Using PBEsol in VASP 6.6.1, we calculate the formation energy of 15 crystals of four elements one by one until one comes within 0.060 eV/atom of -0.514 eV/atom.

For each candidate, the mean nearest-neighbour distance is already known from earlier calculations:

| candidate | mean nearest-neighbour distance (Å) |
|---|---|
| MgZn2CuO4 (P3m1) | 1.957 |
| HfTiBC (Pc) | 2.007 |
| ZrTi2MoSi4 (Pmmm) | 2.572 |
| AlGa7Sb2As6 (R3) | 2.472 |
| Nb6AlSiC4 (P-6m2) | 2.281 |
| Sr6TeCN2 (P4/mmm) | 2.705 |
| Y2GaIn3N6 (Cm) | 2.104 |
| La2AlFeO6 (P4/mmm) | 2.041 |
| GaInSbAs (C2/m) | 2.818 |
| Na3Sc3Ga2N6 (P-6) | 2.014 |
| CaReBiSb (I4/mmm) | 2.928 |
| Ta2NbSiC2 (I4mm) | 2.248 |
| Tl2Au2SnS4 (Ibam) | 2.530 |
| Zn2Pb2Te3S (Pm) | 2.637 |
| PdIr3SiGe3 (Pm) | 2.444 |

Among crystals of four elements, a larger mean nearest-neighbour distance has mostly gone together with a higher formation energy in earlier results, which helps guide the choice here.

Our first calculation is for Nb6AlSiC4. The result is -0.640 eV/atom. Since that falls short, we go for a larger mean nearest-neighbour distance. AlGa7Sb2As6, with a mean nearest-neighbour distance of 2.472 Å, gives -0.157 eV/atom. To bring the value down, we choose a crystal with a smaller mean nearest-neighbour distance, namely PdIr3SiGe3 (2.444 Å). The result is -0.491 eV/atom. This is close enough to the target of -0.514 eV/atom, so the search ends with this crystal after three runs.